Finding the pressure at which CaMg3Se4 (Cm) reaches a target density

To find the pressure that brings the density of CaMg3Se4 (Cm) to 3.52 g/cm³ (tolerance 0.02 g/cm³), we ran a series of PET-OMat-S calculations in UPET 0.3.1. Only the settings 0, 1, 2 and 3 GPa are accessible in the present set of runs.

Our initial setting of 2 GPa gives 3.45 g/cm³. At this stage the result was too low. It is known that pressure raises the density, so 3 GPa was chosen next, giving 3.52 g/cm³. The result agrees with the target of 3.52 g/cm³ within the tolerance, so the search stopped here.